Calculations with SevenNet-l3i5 in SevenNet are used to find which of 8 crystals of three elements reaches a volume per atom of 11.3 Å³, within 0.6 Å³. We go through the candidates one by one. Each candidate comes with a known mean atomic mass, as listed here.

```
candidate          mean atomic mass (u)
Y2AlN3 (Immm)                        41
CoNiRu2 (Cm)                         80
VCoB2 (I-4m2)                        33
HfTa3O8 (Cmmm)                       71
AlGa5Sb6 (P3m1)                      92
FeNiB2 (Pmc2_1)                      34
NbAgRu2 (Heusler)                   101
In2SbN (P3m1)                        91
```

In earlier results for crystals of three elements, crystals with a higher mean atomic mass mostly show a larger volume per atom. The choice of candidate follows this trend.

1. The first candidate is NbAgRu2, which gives 16.0 Å³.
2. Too high. To bring the value down, we move to a lower mean atomic mass. The next candidate is CoNiRu2 with 80 u, and it gives 12.3 Å³.
3. A linear estimate from the last two results points to a mean atomic mass of about 74 u. Among the remaining crystals, HfTa3O8 is closest at 71 u, and it yields 10.6 Å³.

In all, three runs were made, and none produced the crystal we were after. The rule that steered the search, read together with these results, places the wanted mean atomic mass between 71 u and 80 u. No untried candidate has a value there. The closest was HfTa3O8, at 10.6 Å³.